On the strain along [111] under uniaxial stress required for a given volume per atom of Al2CoRu (Heusler)

Calculations with PET-OMat-S, performed in UPET 0.3.1, are used to determine the strain along [111] under uniaxial stress at which Al2CoRu (Heusler) attains a volume per atom of 12.486 Å³, to within 0.008 Å³. The set of settings at which calculations were possible is limited to -2.4, -1.6, -0.8 and 0 %.

The first calculation, at 0 %, gives 12.646 Å³. At this stage the result is too high. It is known that stretching a crystal usually gives it more volume, and the search therefore moves to −1.6 %. This setting gives 12.537 Å³. A straight line through the preceding two runs meets the target at approximately −2.35 %. Since −2.4 % is the nearest setting available, the calculation is made there, giving 12.482 Å³. Since this agrees with the target of 12.486 Å³ to within the tolerance, the search concludes after three runs.